We determine the strain along [100] under uniaxial stress for which the volume per atom of WMo3O12 (Pm) comes to 12.71 Å³, within 0.01 Å³, by a sequence of calculations with rev-vdW-DF2 in VASP 6.6.1. At settings other than -2.4, -1.2, 0, +1.2 and +2.4 %, no runs could be done.

The first run, at 0 %, gives 12.75 Å³.

It is known that stretching a crystal usually gives it more volume. With the current value too high, the search therefore moves to -1.2 %, where the result is 12.70 Å³.

This lies within the tolerance, and the search ends after two runs.